We want to find, among 10 crystals that contain aluminium, a crystal with a minimum direct gap of 0.68 eV, allowing 0.10 eV either way. The minimum direct gap is calculated for one candidate after another with r2SCAN+SOC in VASP 6.6.1. The structures used here were relaxed beforehand with r2SCAN, another method. Before starting, it helps to list what we already know: the mean atomic mass of every candidate.

```
candidate           mean atomic mass (u)
TaAlPb2O6 (P4/mmm)                    72
AlB3P4 (Amm2)                         23
AlGaO3 (R3c)                          29
AlB3N4 (Amm2)                         14
Al3GaSbAs3 (R3m)                      62
TiMnAlPt (F-43m)                      81
Al2SbP (R3m)                          52
LaLuAl2O6 (P4/mmm)                    46
AlCdSbS (R3m)                         73
AlB3As4 (Amm2)                        45
```

Earlier results for crystals that contain aluminium show that those with a higher mean atomic mass mostly have a smaller minimum direct gap. We can use this to guide our choice.

The first candidate is AlGaO3, and its minimum direct gap comes out as 4.83 eV. We are above the target, so we go to TiMnAlPt, whose mean atomic mass of 81 u is higher. This gives 0.67 eV. We are now close enough to the target of 0.68 eV, and this crystal is the one we wanted.